# Finding the share of Ge replaced by Si that gives Ge (diamond) a target shear modulus

We look for the share of Ge replaced by Si at which Ge (diamond) has a shear modulus of 55.30 GPa, within 1.00 GPa, and run PBE calculations in VASP to find it. Runs exist only at the following settings: 0, 12.5, 50, 87.5 and 100 %.

We start at 12.5 % and obtain 45.84 GPa. Too low, but one run leaves the direction unknown. We therefore run at 50 %, which yields 55.11 GPa. The target, 55.30 GPa, is reached within the tolerance, and the search stops.